## Searching among single layers that contain bromine for a wanted ionisation energy

Among 9 single layers that contain bromine, I searched for the one whose ionisation energy is 6.5 eV, with a tolerance of 0.1 eV. I calculated the ionisation energy for each candidate in turn using rVV10 in the unnamed code. I started from earlier calculations of the band gap, which I collected for all candidates in this table:

```json
[
  {"candidate": "BiBrO", "band gap (eV)": 2.3},
  {"candidate": "CrSBr", "band gap (eV)": 0.6},
  {"candidate": "NbBr2O", "band gap (eV)": 0.8},
  {"candidate": "NiBr2", "band gap (eV)": 0.8},
  {"candidate": "InBiI2Br4", "band gap (eV)": 2.1},
  {"candidate": "Ge2BrN", "band gap (eV)": 1.1},
  {"candidate": "MoTe4Br", "band gap (eV)": 1.0},
  {"candidate": "GeSnI2Br2", "band gap (eV)": 1.6},
  {"candidate": "PbBr2", "band gap (eV)": 2.7}
]
```

Since earlier results for single layers that contain bromine show that a larger band gap mostly means a higher ionisation energy, I used the band gap to decide where to look next. The search started with BiBrO, whose ionisation energy turned out to be 7.4 eV. The value was too high. I therefore picked MoTe4Br, with a smaller band gap of 1.0 eV, and got 5.3 eV. I drew a straight line through my last two results, which reaches the target at a band gap of roughly 1.7 eV. I therefore chose GeSnI2Br2, whose band gap is 1.6 eV, and got 6.0 eV. The straight line through the two most recent results meets the target at a band gap of about 2.0 eV. The nearest candidate still left was InBiI2Br4 (2.1 eV), which gave 6.8 eV. In the end, the search gave no crystal in the range I needed. My results and the search rule placed the wanted band gap between 1.6 eV and 2.1 eV, and none of the candidates still open to me has a value there. The nearest result I obtained belongs to InBiI2Br4, with 6.8 eV.